Which of 14 single layers has an ionisation energy of 5.0 eV, within 0.1 eV? We calculate the ionisation energy one candidate at a time with AM05 in SIESTA 5.4.2. Earlier calculations give the band gap of each candidate. They are listed below.

| candidate | band gap (eV) |
|---|---|
| ZnCd3F8 | 4.02 |
| GaIn5Te2Se4 | 1.40 |
| ZnCd3Br8 | 3.63 |
| Bi3SbTe6 | 0.91 |
| Hg2WO4 | 2.34 |
| NbSI2 | 0.49 |
| AlClO | 5.99 |
| ZnCd3I8 | 2.45 |
| TiCdBr5Cl | 1.50 |
| WSe2 | 1.71 |
| ZnCd3Cl8 | 4.30 |
| MgCl2 | 6.31 |
| NaSbBr4 | 1.98 |
| TiCdBr3Cl3 | 1.69 |

In single layers, a higher ionisation energy mostly goes with a larger band gap, according to earlier results. This guides the search.

1. For ZnCd3I8, the first candidate, the ionisation energy is 6.0 eV.
2. The value is above the target. We move to a smaller band gap and try Bi3SbTe6 (0.91 eV), which gives 5.2 eV.
3. A line through the last two points suggests a band gap of roughly 0.52 eV. Among those left, NbSI2 is closest at 0.49 eV and gives 5.0 eV.

That matches 5.0 eV. The search ends after three runs.